The aim is to identify the pressure for which LiGa2Pd (Heusler) exhibits a density of 8.105 g/cm³ within 0.040 g/cm³. The calculations employ PBEsol as implemented in VASP. In the present work, only the settings 0, 5, 10 and 15 GPa were accessible to calculation.

We begin at 0 GPa, which gives 7.460 g/cm³.

The value obtained so far is too low. Since pressure raises the density, the next run used 10 GPa, which gave 8.086 g/cm³. The value thus meets the target of 8.105 g/cm³ within the stated tolerance, and the search ends here after two runs.